This section looks for the thickness of a film with (11-20) faces at which CoRh (WC type) has a mean nearest-neighbour distance of 2.4528 Å. A deviation of 0.0020 Å is allowed. The calculations use PBEsol in VASP. The set of possible settings is 5.2, 6.5, 7.9 and 9.2 Å, and no others can be run.

The first calculation is at 9.2 Å. The result is 2.4676 Å. A value above the target at the end of the range leaves only one direction open. The run with 7.9 Å comes next and gives 2.4520 Å. The target of 2.4528 Å is met within the tolerance. The search took two runs.